Target for SnSiO4 (Cmmm): a band gap of 2.20 eV, within 0.02 eV. I change the biaxial strain in the (001) plane and calculate each setting with TPSS in VASP. Before these runs, the structures were relaxed with PBE. For this, I am restricted to runs at -1.5, -0.75, 0, +0.75 and +1.5 %.

First setting tried: +0.75 %. Result: 1.85 eV.

That is too low, and one run does not tell me which way to go, so I made a second run at +1.5 %. It gives 1.74 eV.

The last two runs, joined by a straight line, point to about -1.64 %. The closest I can take is -1.5 %, which gives 2.20 eV.

That matches 2.20 eV within tolerance. Done.